## Crystals of space group R-3m that contain nitrogen: picking a crystal with the desired density

The task is to find, among 12 crystals of space group R-3m that contain nitrogen, one whose density is 13.78 g/cm³ within 0.30 g/cm³. The density comes from LDA calculations in VASP, run for one candidate at a time. The following list gives the mean atomic mass of each candidate, known in advance.

| candidate | mean atomic mass (u) |
|---|---|
| Ti3N2 | 34.32 |
| Ti3V2CN4 | 31.35 |
| Sc4GaN5 | 31.96 |
| Hf3V2CN4 | 70.54 |
| TaWN | 126.27 |
| Zr3V2CN4 | 44.36 |
| Hf2CN | 95.75 |
| Zr5CN4 | 52.42 |
| Zr2CN | 52.12 |
| ZnGeN2 | 41.51 |
| NbRuN2 | 55.50 |
| YHfN2 | 73.85 |

In earlier results for crystals of space group R-3m that contain nitrogen, the mean atomic mass and the density mostly rise together. A higher mean atomic mass therefore points to a higher density, and that guides the choice.

The search begins with Zr3V2CN4, which gives 7.11 g/cm³. The result is below the target, so I moved to a crystal with a higher mean atomic mass, namely Hf2CN at 95.75 u. It gives 13.73 g/cm³. With this result inside the tolerance, the search is complete after two runs.